Among 13 crystals that contain tin, we are looking for one whose minimum direct gap is 1.6 eV, to within 0.1 eV. Each candidate is calculated in turn with PBEsol in VASP. From earlier calculations, we already know the formation energy of each candidate. The table below lists these values.

```
candidate   structure  formation energy (eV/atom)
HfTi2SnO8          P2                     −2.8966
Si2GeSnO8          P3                     −2.1800
MgCdSnS3         P3m1                     −0.7926
SnF2         P4_12_12                     −2.2575
TiGe2SnO6      P4/mmm                     −1.5852
MgSnPb3S5        I4mm                     −0.6743
CsSnI2Cl         Pmmm                     −1.2052
Hf2GeSnO8        Cmm2                     −2.6465
GeSn3O8          C2/m                     −1.7535
ZrGe2SnO6      P4/mmm                     −1.6172
TiSnPb2O6        I4mm                     −1.9442
ZrSn2Pb3O9       Cmmm                     −1.8298
HfSn3S8          R-3m                     −0.6742
```

Earlier results for crystals that contain tin show that those with a higher formation energy mostly have a smaller minimum direct gap. We use this to guide the choice among the candidates.

The search opens with MgSnPb3S5, whose calculated minimum direct gap is 0.4 eV. We are too low, which points to a crystal with a lower formation energy. With −1.5852 eV/atom, TiGe2SnO6 fits, and it gives 1.9 eV. A linear estimate from the last two results suggests a formation energy of roughly −1.4030 eV/atom. CsSnI2Cl, with −1.2052 eV/atom, is the nearest candidate left, and its result is 1.6 eV. With that, this crystal meets the target of 1.6 eV, and no further candidates need checking.